Strain along [0001] under uniaxial stress as a control on the uniaxial stress of Li4Mg2SnPb (R-3m)

At which strain along [0001] under uniaxial stress would the uniaxial stress of Li4Mg2SnPb (R-3m) come to 1.4 GPa, within 0.3 GPa? We answered this with PBE runs in GPAW 26.7.0. Only the settings -3, -1.5, +1.5 and +3 % were accessible to the calculations.

A first run at -3 % gave -3.1 GPa. The result so far was too low. It is known that more stretching needs more tensile stress, so -1.5 % was chosen next and gave -1.5 GPa. From a straight line through the last two points, the target lay at about +1.2 %. The run at +1.5 %, the nearest setting, gave 1.3 GPa. It was within the tolerance, so the search stopped there.